The search covers 9 crystals that contain titanium and seeks a density of 6.46 g/cm³, within 0.20 g/cm³. The density of each candidate is calculated separately with SevenNet-l3i5 in SevenNet.

The mean atomic mass of each candidate is already known and is listed below.

```
candidate,structure,mean atomic mass (u)
TiV2MoN4,P-3m1,37.72
La2TiFeS6,Fm-3m,57.39
Sr2CaTi3O9,P4/mmm,33.53
Ca2TiVO6,P4/mmm,27.50
ZrHfTi2S8,P2,51.83
TiTa2V5C4,P3m1,59.38
Ti3TaCo8,R3m,66.33
HfTiNiSi2,I-4m2,68.24
HfTi3MoN5,R3m,48.81
```

For crystals that contain titanium, earlier results indicate that the mean atomic mass and the density mostly rise together: a higher mean atomic mass tends to accompany a higher density. The choice of candidates follows this.

Starting with Ca2TiVO6, the density is found to be 3.94 g/cm³. The result lies below the target. The search therefore moves to HfTi3MoN5, whose mean atomic mass is higher at 48.81 u, and obtains 7.91 g/cm³. A linear estimate from the last two results puts the target near a mean atomic mass of 41.03 u. The nearest remaining candidate is TiV2MoN4 (37.72 u), which yields 6.58 g/cm³. The crystal therefore meets the requirement, and no further candidate is examined.